This search concerns InSb (zinc blende): which share of In replaced by Ga brings its density to 5.411 g/cm³, within 0.005 g/cm³? Each run is a calculation with MACE-MPA-0 in MACE 0.3.16. The available settings are limited to 0, 25, 50, 75 and 100 %, and no runs can be made at other values.

The search begins at 0 %, with a result of 5.438 g/cm³. Since the first run was made at an extreme setting and returned a value that was too high, the search can continue in one direction only. The next run used 50 % and gave 5.408 g/cm³. This agrees with the target of 5.411 g/cm³ within the tolerance. The search stops. By interpolation between the runs, the exact value of 5.411 g/cm³ corresponds to about 45.0 %.